The aim is to find the pressure at which BeTe (zinc blende) has an elastic constant C11 of 125 GPa within 1 GPa, using PBEsol calculations in VASP 6.6.1. Runs are available only at 0, 2, 4 and 6 GPa.

A first calculation at 0 GPa yields 100 GPa. The first result, obtained at the outermost setting, is under the target. All remaining settings therefore lie in one direction, and the next run, with 4 GPa, gives 117 GPa. From the last two runs, a straight line places the target at roughly 5.9 GPa, so the nearest available setting, 6 GPa, is run next and gives 125 GPa. This is within the tolerance, and the search ends.

The runs described above are summarized below in chronological order.

| pressure (GPa) | C11 (GPa) |
|---|---|
| 0 | 100 |
| 4 | 117 |
| 6 | 125 |